For NaN3 (R-3m), we look for the pressure that brings the effective electron mass to 1.345 mₑ, within 0.009 mₑ. Each setting is calculated with PBEsol+D3(BJ), using GPAW 26.7.0. The crystal structures were relaxed beforehand with r2SCAN, a different method from the one used for these values. Possible runs are restricted to the settings 0, 2.5, 5, 7.5 and 10 GPa.

A first calculation at 0 GPa gives 1.448 mₑ. Next run: 2.5 GPa, which gives 1.390 mₑ. It was chosen because the first run used a setting at one end of the range and gave too high a value, so all remaining candidates lie on one side.

A straight line through the last two runs reaches the target at about 4.4 GPa. The nearest available setting is 5 GPa, which gives 1.345 mₑ. This is within the tolerance, so the search stops here.

The table below lists all runs described above, in the order in which they were made.

```
pressure (GPa)  electron mass (mₑ)
0                            1.448
2.5                          1.390
5                            1.345
```